For ZnGeN2 (P3m1), the strain along [11-20] under uniaxial stress required for a volume per atom of 11.62 Å³ within 0.01 Å³ is located by successive PET-OMAD-S runs in UPET 0.3.1. Calculations are available only at the following settings: 0, +0.8, +1.6 and +2.4 %.

The first run, at 0 %, gives 11.50 Å³. It is known that stretching a crystal usually gives it more volume. As the value so far is too low, the search moves to +1.6 %, which gives 11.58 Å³. The linear estimate is +2.40 %. The nearest setting, +2.4 %, is calculated next and gives 11.62 Å³. With this result inside the tolerance, the search concludes after three runs.